The aim is to find the biaxial strain in the (010) plane at which the density of WMo3S8 (Pmm2) reaches 5.616 g/cm³, within 0.010 g/cm³. Calculations with rev-vdW-DF2 in Quantum ESPRESSO 7.5 are used to answer this. Only the settings 0, +1, +2 and +3 % were available for the runs.

Starting from +3 %, the first result is 5.362 g/cm³. At this point the result is too low. It is known that stretching a crystal usually lowers its density. This points the search toward +1 %, where the value is 5.534 g/cm³. According to a straight line through the previous two runs, the target lies at about 0.0 %. At 0 %, the setting closest to this, the calculation gives 5.622 g/cm³. This is within the tolerance of the target, so the search ends here.